## Finding the thickness of a film with (11-20) faces that gives Mg2CdHgTe4 (P3m1) a chosen band gap

Our question concerns Mg2CdHgTe4 (P3m1): which thickness of a film with (11-20) faces yields a band gap of 2.802 eV within 0.040 eV? We proceed by running HISS calculations in the unnamed plane-wave code. The crystal structures had been relaxed beforehand with a different method, HSE06. Calculations are available only at 4.6, 6.9, 9.2 and 11.4 Å, so the answer has to be one of these settings.

The first run, at 11.4 Å, gives 2.409 eV. Starting from the end of the range gave a value that was too low. That leaves settings on one side only. With 9.2 Å the result is 2.635 eV. Moving in the same direction again, to 6.9 Å, gives 2.824 eV. That is close enough to 2.802 eV, and the search stops after three runs.